Exercise: at which share of Si replaced by Pb does the maximum gap near the Fermi level of Si3N4 (P6_3/m) reach 5.44 eV, within 0.20 eV? Calculations with AK13 in VASP 6.6.1 answer this. All crystal structures had first been relaxed with HSE06. The search is restricted to 0, 4.17, 8.33 and 16.67 %, since no other settings can be run.

A first run at 8.33 % yields 3.22 eV. Too low. A single run does not tell the direction, so we try 0 % as well and get 5.53 eV. This matches 5.44 eV within the tolerance, which ends the search.